This section determines the biaxial strain in the (001) plane that brings the density of SiGe7 (Pmm2) to 4.961 g/cm³, to within 0.006 g/cm³, using Tersoff as implemented in LAMMPS. Calculations are available only at the settings -0.5, 0, +0.5 and +1 %.

A first calculation at 0 % gives a value of 4.998 g/cm³. It is established that stretching a crystal usually lowers its density. Since the value so far is too high, the search moved to +0.5 %, where the calculation gave 4.961 g/cm³. With 4.961 g/cm³ at +0.5 %, the target of 4.961 g/cm³ is reached, and the search is complete after two runs.